Screening crystals of space group Imm2 for a target Young's modulus

The question was which of these 12 crystals of space group Imm2 has a Young's modulus of 284 GPa, give or take 9 GPa. I ran the candidates one by one with SevenNet-l3i5 in SevenNet 0.13.0.

From earlier calculations, the candidates have the following formation energies.

\begin{tabular}{lr}
\hline
candidate & formation energy (eV/atom) \\
\hline
Hf2Si4SnPbO16 & -2.35 \\
SrRu2PbO6 & -1.35 \\
Mg2Hg3O5 & -1.12 \\
CrNiTe2 & -0.14 \\
Fe3NiB4 & -0.36 \\
HfSiGeSnO8 & -2.24 \\
TiMoP2 & -0.97 \\
Ta4Si7Ge & -0.35 \\
Ag4Au4Sn & -0.05 \\
Si3SnO8 & -2.25 \\
Al2Ga3AsP4 & -0.50 \\
AlGaInP3 & -0.42 \\
\hline
\end{tabular}

I chose by formation energy. In earlier results for crystals of space group Imm2, crystals with a higher formation energy mostly have a lower Young's modulus.

I started with CrNiTe2, which gave 69 GPa. That is too low, so I picked a crystal with a lower formation energy: HfSiGeSnO8, at -2.24 eV/atom. It gave 288 GPa. This one fits, so I stopped here.